Question: which of 12 crystals that contain zinc has an effective hole mass of 0.20 mₑ, within 0.03 mₑ? We calculate the effective hole mass with PBEsol in VASP 6.6.1, one candidate at a time.

Known band gaps of the candidates, from earlier calculations:

| candidate | structure | band gap (eV) |
|---|---|---|
| MgZnHgTe3 | C222 | 0.71 |
| Zn5CdS6 | R3m | 1.56 |
| Sc2ZnO4 | spinel | 2.96 |
| ZnPbSb4O12 | P-31m | 1.81 |
| ZnCd3Se4 | P-43m | 0.62 |
| Zn2SnS3 | P3m1 | 0.38 |
| CaZn3SeS3 | P3m1 | 1.66 |
| ZnHgSiSe4 | I-4 | 1.02 |
| Zn3SiGe2P6 | C2 | 0.33 |
| MgZn3Hg2S6 | Cm | 0.90 |
| Mg2Zn2SeS3 | R3m | 1.75 |
| ZnHgPbSe3 | P3m1 | 0.59 |

Earlier results for crystals that contain zinc show that those with a larger band gap mostly have a larger effective hole mass. That guides the choice here.

1. Zn2SnS3 first. Its effective hole mass is 0.51 mₑ.
2. Since that is too high, we pick a crystal with a smaller band gap, namely Zn3SiGe2P6 at 0.33 eV. It gives 0.19 mₑ.

That fits, so the search stops with this crystal after two runs.